Among 11 crystals that contain molybdenum, the aim is to find one with a mean nearest-neighbour distance of 2.727 Å, within 0.020 Å, by calculating the mean nearest-neighbour distance with vdW-DF-cx in SIESTA 5.4.2 for one candidate after another.

Listed below is the mean atomic mass of every candidate, which is known in advance.

| candidate | structure | mean atomic mass (u) |
|---|---|---|
| TlMo6S8 | R-3 | 69 |
| MoSe2 | P6_3/mmc | 85 |
| CoMo2 | Fmmm | 84 |
| RuMo | WC type | 99 |
| WMoS4 | Cm | 68 |
| CrMoN2 | Pmm2 | 44 |
| WMo2Te4Se2 | P3m1 | 116 |
| LaMgTlMoO6 | F-43m | 56 |
| HfTi2MoSi4 | Pmm2 | 60 |
| WMoTe4 | P-6m2 | 132 |
| ReMoS4 | Cm | 68 |

Earlier results for crystals that contain molybdenum show that those with a higher mean atomic mass mostly have a larger mean nearest-neighbour distance, which guides the choice among these candidates.

The first candidate is LaMgTlMoO6, and its mean nearest-neighbour distance comes out as 2.114 Å. That is too low, so a crystal with a higher mean atomic mass comes next: WMoTe4, whose mean atomic mass is 132 u. It gives 2.741 Å. Since this is within the tolerance of the target value, this crystal is the one that was looked for, found after two runs.